Using PBEsol in VASP, we search for the biaxial strain in the (010) plane that gives Sn4Se5S3 (Cm) a density of 5.137 g/cm³, within a tolerance of 0.020 g/cm³. Keep in mind that the runs are limited to -2, -1, 0, +1 and +2 %.

At 0 %, the first result is 5.302 g/cm³. We are too high at the moment. Recall that stretching a crystal usually lowers its density. Following that, we try +2 % next, which gives 5.142 g/cm³. That meets the target, so we stop after two runs.